# Which of the crystals that contain magnesium reaches the wanted band gap?

The goal is a band gap of 0.96 eV, within 0.06 eV, among 10 crystals that contain magnesium. We calculate candidates one by one with PBE+D3(BJ) in CP2K 2026.2. A relaxation with PBEsol provides the crystal structures for these calculations. Below, each candidate comes with its known mean atomic mass.

| candidate | structure | mean atomic mass (u) |
|---|---|---|
| MgSnO3 | R32 | 38.20 |
| Mg2GeS2O2 | Cm | 31.05 |
| Mg3ZnO4 | P4/mmm | 25.29 |
| Mg3CdH8 | Cmmm | 16.12 |
| MgZn3CdS5 | R3m | 49.32 |
| Mg2Al3GaO8 | Cm | 23.38 |
| Mg2Zn2Te3S | Pm | 74.28 |
| MgZn3CdSe5 | R3m | 72.77 |
| MgZnO2 | Amm2 | 30.42 |
| Mg5SeS4 | R3m | 32.87 |

Among crystals that contain magnesium, a higher mean atomic mass mostly goes with a smaller band gap, according to earlier results. This guides which candidate we try.

The first candidate is Mg3CdH8, and its band gap comes out as 2.16 eV. Too high, so we pick MgZn3CdS5, with a higher mean atomic mass of 49.32 u, and get 1.71 eV. Since the value is too high, we try MgZn3CdSe5, which has a higher mean atomic mass (72.77 u). It gives 1.00 eV. This is the crystal we look for, and no further candidates are needed.